For Zn5CdO6 (Cm), the biaxial strain in the (010) plane is varied until the density comes within 0.01 g/cm³ of 5.85 g/cm³. All runs use CHGNet 0.3.0+D3(BJ) in the chgnet package. Only -4.5, -3, -1.5 and 0 % can be used as settings.

The first run, at 0 %, gives 5.78 g/cm³. The value so far is too low. It is known that stretching a crystal usually lowers its density. The next setting is therefore −1.5 %. It gives 5.85 g/cm³. The result meets the target within the tolerance. No further runs are needed.